Problem: for Cr4AlCuS8 (F-43m), which biaxial strain in the (111) plane brings the in-plane stress to 0.9 GPa within 0.2 GPa? Each trial is a MACE-MPA-0 calculation in MACE. The search is restricted to -1, -0.5, +0.5 and +1 %, since no other settings can be run.

We begin at -0.5 % and obtain -0.8 GPa.

So far the result is too low, and more stretching needs more tensile stress. This points to +1 %, which gives 1.6 GPa.

By a straight line through the last two runs, the target lies at about +0.56 %. Running +0.5 %, the closest available, yields 0.8 GPa.

This lies within the tolerance, so the search ends after three runs.